Among 14 phosphorus-doped crystals, we look for one with a maximum gap near the Fermi level within 0.080 eV of 2.990 eV. Calculations with PBE in GPAW are run for one candidate at a time.

The table below lists the change in volume per atom of every candidate, taken from earlier calculations.

| candidate | crystal structure | defect | change in volume (%) |
|---|---|---|---|
| Li2S | Immm | P-doped, +3.6% biaxial strain in the (110) plane, cell of 48 atoms | -0.3 |
| ZnSe | wurtzite | P-doped, +2% biaxial strain in the (0001) plane, cell of 36 atoms | -0.3 |
| CsLi3S2 | P-3m1 | P-doped, cell of 36 atoms | 0.8 |
| CdTe | zinc blende | P-doped, cell of 32 atoms | -2.2 |
| Te2Se | C2 | P-doped, cell of 27 atoms | -2.5 |
| Ge3TeSeS | Cm | P-doped, cell of 24 atoms | -3.1 |
| AlN | wurtzite | P-doped, cell of 36 atoms | 4.1 |
| Si2GeC | I-42d | P-doped, cell of 32 atoms | -1.3 |
| Si7Ge3 | R3m | P-doped, cell of 30 atoms | -1.1 |
| Si7Ge | Pm | P-doped, cell of 32 atoms | -0.9 |
| Si | diamond | P-doped, cell of 54 atoms | -0.5 |
| Sr2SeS | P4/mmm | P-doped, cell of 32 atoms | -0.2 |
| Rb2PdC2 | P-3m1 | P-doped, −0.75% biaxial strain in the (0001) plane, cell of 30 atoms | 1.9 |
| ScTa2AlO8 | Imm2 | P-doped, cell of 36 atoms | 3.0 |

In phosphorus-doped crystals, as earlier results show, the maximum gap near the Fermi level is mostly larger where the change in volume per atom is larger. This points to which candidate to take.

First, P-doped ScTa2AlO8 is calculated. The result is 0.759 eV.

Too low. A larger change in volume per atom should help, so the next candidate is P-doped AlN, with a change in volume per atom of 4.1 %. It gives 3.018 eV.

This is the crystal we were looking for, so the search ends here.